### Screening crystals of space group Cc for a chosen volume per atom

The aim is to find, among 8 crystals of space group Cc, a crystal whose volume per atom is 23.311 Å³ to within 0.500 Å³. Each candidate is calculated in turn with r2SCAN using VASP.

Each candidate comes with a known mean atomic mass, listed here.

<table>
<tr><th>candidate</th><th>mean atomic mass (u)</th></tr>
<tr><td>ZrSiN2O</td><td>32.66</td></tr>
<tr><td>AlGaTeS2</td><td>57.69</td></tr>
<tr><td>Cu2SnTe3</td><td>104.77</td></tr>
<tr><td>AlGaInSb3</td><td>96.13</td></tr>
<tr><td>InCdAgSe3</td><td>95.34</td></tr>
<tr><td>Cu2HgPbSeS3</td><td>88.75</td></tr>
<tr><td>Al2Se3</td><td>58.18</td></tr>
<tr><td>HfGeN2O</td><td>59.03</td></tr>
</table>

In earlier results for crystals of space group Cc, those with a higher mean atomic mass have mostly had a larger volume per atom as well, and this guides the choice here. The search begins with HfGeN2O, for which the volume per atom is 17.011 Å³. The result is too low, so a crystal whose mean atomic mass is higher comes next. That is Cu2HgPbSeS3 (88.75 u), which gives 22.964 Å³. This crystal fits the requirement, so no further candidates need to be checked.